Adjusting thickness of a film with (111) faces to reach a target mean nearest-neighbour distance in Ir (fcc)

Using PBEsol in Quantum ESPRESSO, runs on Ir (fcc) are made at several values of thickness of a film with (111) faces until the mean nearest-neighbour distance comes to 2.659 Å, within 0.001 Å. No settings other than 6.6, 8.8, 11.1 and 13.3 Å could be computed in this series.

The series began at 8.8 Å, with a result of 2.674 Å. As the value is too high and the direction is not yet known, a second point was calculated at 6.6 Å. The result was 2.659 Å. The target is thus met within the tolerance, and the search concludes.